### Search over share of Ga replaced by Al for a chosen effective electron mass of ScGa3In2N6 (Cm)

At what share of Ga replaced by Al does the effective electron mass of ScGa3In2N6 (Cm) come to 0.177 mₑ within 0.005 mₑ? I determined this with SCAN calculations in VASP. The crystal structures were relaxed beforehand with PBE, not with the method used here. The available runs cover 0, 33.3, 66.7 and 100 % and nothing in between.

My first calculation is at 66.7 %. It gives 0.218 mₑ. The value is too high. With a single run I cannot tell the direction, so I make a second run at 33.3 %, which gives 0.179 mₑ. This lies close enough to the target of 0.177 mₑ, and I stopped after two runs.